Selecting from carbon-doped crystals that contain phosphorus by change in volume per atom

Target: a change in volume per atom of −3.778 %, within 0.200 %, among 13 carbon-doped crystals that contain phosphorus. Candidates are computed one by one using PBEsol in VASP.

The distance to the site's neighbours of each candidate is known from earlier calculations and listed below.

| candidate | crystal structure | defect | mean distance to neighbours (Å) |
|---|---|---|---|
| AlGa3PN3 | P3m1 | C-doped, cell of 32 atoms | 1.9453 |
| Ga4SbAs2P | P3m1 | C-doped, cell of 32 atoms | 2.0724 |
| B3PN2 | Cm | C-doped, cell of 36 atoms | 1.6206 |
| Ga3As2P | P3m1 | C-doped, cell of 24 atoms | 2.0440 |
| AlInP2 | P3m1 | C-doped, cell of 36 atoms | 2.1346 |
| P3N5 | Imm2 | C-doped, cell of 32 atoms | 1.6773 |
| InB2As2P | P3m1 | C-doped, cell of 24 atoms | 2.1388 |
| Na2CuP | Cmcm | C-doped, cell of 32 atoms | 1.8843 |
| Mn6Ni16P7 | Fm-3m | C-doped, cell of 29 atoms | 2.0817 |
| Ga5BP6 | P3m1 | C-doped, cell of 36 atoms | 1.9852 |
| B4PN3 | Cm | C-doped, cell of 40 atoms | 1.4887 |
| Al2GaBP3N | Amm2 | C-doped, cell of 32 atoms | 1.9627 |
| In2AsP | P-4m2 | C-doped, cell of 24 atoms | 2.2190 |

The choice is guided by earlier results for carbon-doped crystals that contain phosphorus: where the distance to the site's neighbours is larger, the change in volume per atom is mostly smaller.

1. Starting with C-doped P3N5, the change in volume per atom comes out as 0.168 %.
2. Too high. Next is C-doped InB2As2P, with the larger distance to the site's neighbours of 2.1388 Å, giving −0.272 %.
3. Since the value is too high, we pick C-doped In2AsP with its larger distance to the site's neighbours (2.2190 Å) and obtain −3.639 %.

C-doped In2AsP meets the target with −3.639 %, after three runs.